The aim is to find the pressure at which GaAgH4O4 (P2/m) has a minimum direct gap of 1.138 eV, to within 0.006 eV. The runs use PBE+D3(BJ) in Quantum ESPRESSO. The settings available for the runs are 0, 1, 2 and 3 GPa, and no others.

First setting: 0 GPa. Result: 1.094 eV.

The value from the first run, made at the extreme setting, is too low. With only one direction left, we take 1 GPa next. The result is 1.137 eV.

That result is close enough to the target of 1.138 eV, and we stop after two runs.